**Strain along [100] under uniaxial stress as a control on the band gap of MgAlGaO4 (Imma)**

This section traces a search for the strain along [100] under uniaxial stress at which the band gap of MgAlGaO4 (Imma) equals 4.01 eV, within 0.01 eV, based on PBE+D4 calculations performed in CP2K. The structures used here had previously been relaxed with PBEsol. It should be kept in mind that the calculations were restricted to -2.4, -1.6, -0.8 and 0 %.

Starting at 0 %, the result is 3.91 eV.

With the extreme setting already giving too low a value, the search can only proceed in one direction. The next run therefore uses -1.6 %, and the value it gives is 4.01 eV.

This meets the target of 4.01 eV within the tolerance, which concludes the search after two runs.